Using FLEUR and PBE, we sought the biaxial strain in the (010) plane at which the Fermi velocity of TiTaN2 (Imm2) comes to 2.364 ×10⁵ m/s, with a tolerance of 0.005 ×10⁵ m/s. Runs are available only at 0, +1, +2 and +3 %.

A first calculation at 0 % yields 2.438 ×10⁵ m/s. With the first run at an extreme setting and its value too high, the search can only continue to one side. +1 % gives 2.395 ×10⁵ m/s. A linear estimate from the last two runs puts the target at about +1.7 %, so we run the closest setting, +2 %, and get 2.363 ×10⁵ m/s. The target, 2.364 ×10⁵ m/s, is met within tolerance, and the search ends.